We seek the biaxial strain in the (001) plane at which Al2Ga2AsPN2 (P2) has a mean nearest-neighbour distance of 2.107 Å, to within 0.001 Å. The answer comes from PBE calculations run in the unnamed plane-wave code. Runs can be carried out at 0, +0.5, +1 and +1.5 %, and at no other setting.

The search begins at 0 %, which yields 2.101 Å. So far the value is too low. The relevant fact is that stretching a crystal usually moves its atoms apart. Accordingly, +1 % is tried next. Its result is 2.107 Å. This meets the target of 2.107 Å within the tolerance. Two runs were needed in total.